Using WC in SIESTA, we search for the strain along [110] under uniaxial stress that brings the volume per atom of SrLaGaO4 (I4mm) to 13.370 Å³, accepting any result within 0.009 Å³. The setup allows runs at -1, 0, +1 and +2 % only, and nothing in between.

The first run, at 0 %, gives 13.307 Å³. Our current value was too low. Physics helps here: stretching a crystal usually gives it more volume. That fixes the side of the next setting, +2 %, and the run there gave 13.434 Å³.

A straight line through the last two runs reaches the target at about +1.0 %. The nearest setting available is +1 %, and it gives 13.369 Å³. This lies close enough to the target value of 13.370 Å³, so no further runs are needed.

The runs described so far are summarised below, in the order in which we made them.

| strain (%) | volume per atom (Å³) |
|---|---|
| 0 | 13.307 |
| 2 | 13.434 |
| 1 | 13.369 |